Which strain along [0001] under uniaxial stress gives Pt2Si (P-62m) a density of 15.602 g/cm³, within 0.009 g/cm³? Calculations with PBE, carried out in Quantum ESPRESSO, settle this. Calculations are available only at 0, +1.2, +2.4 and +3.6 %.

The first setting tried is 0 %. It gives 15.619 g/cm³. Because stretching a crystal usually lowers its density, the search can respond to a value that is too high in a definite way. It continues with +1.2 %. That run gives 15.572 g/cm³. The neighbouring settings 0 % and +1.2 % bracket the target of 15.602 g/cm³. Neither result lies within the tolerance. The closer of the two is 0 %, with 15.619 g/cm³. A straight line between the two results reaches the target at about +0.4 %.